Here we search among 9 lanthanum-doped crystals for a change in volume per atom of −2.595 %. A result within 0.300 % counts as a match. We calculate the candidates one after another with PBEsol in VASP. For each candidate, the distance to the site's neighbours is already known from earlier calculations. The table that follows lists them.

```
candidate,crystal structure,defect,mean distance to neighbours (Å)
ZrO2,P4_2/nmc,"La-doped, cell of 24 atoms",2.38
YRu2Si2,I4/mmm,"La-doped, cell of 25 atoms",3.23
Zr3HfO8,Amm2,"La-doped, cell of 24 atoms",2.39
Sc2AlGaO6,R3,"La-doped, cell of 40 atoms",2.40
SrHfO3,I4/mcm,"La-doped, cell of 30 atoms",2.68
BaB6,Pm-3m,"La-doped, cell of 28 atoms",3.09
BaH2,Pnma,"La-doped, cell of 24 atoms",2.48
YB2C2,P4/mbm,"La-doped, cell of 40 atoms",2.75
BaMn2Sb2,I4/mmm,"La-doped, cell of 25 atoms",3.46
```

Earlier calculations on lanthanum-doped crystals show a trend that guides our choice: crystals of this kind with a larger distance to the site's neighbours mostly have a smaller change in volume per atom. We start with La-doped Sc2AlGaO6, whose change in volume per atom comes out as 1.545 %. To bring the value down, a crystal with a larger distance to the site's neighbours is needed. La-doped BaB6, with a distance to the site's neighbours of 3.09 Å, gives −2.260 %. From a straight line through the two most recent results, we aim for a distance to the site's neighbours of about 3.15 Å. The nearest candidate left is La-doped YRu2Si2, at 3.23 Å, and the calculation gives 1.281 %. Here the rule of thumb fails: La-doped YRu2Si2 takes us away from the target. The distance to the site's neighbours is a useful guide, but not the only thing that counts. We go on to the next step. Since the value exceeds the target, the next candidate should have a larger distance to the site's neighbours. The calculation for La-doped BaMn2Sb2, whose distance to the site's neighbours is 3.46 Å, gives −2.754 %. That is within the tolerance, which means we have found the crystal we wanted.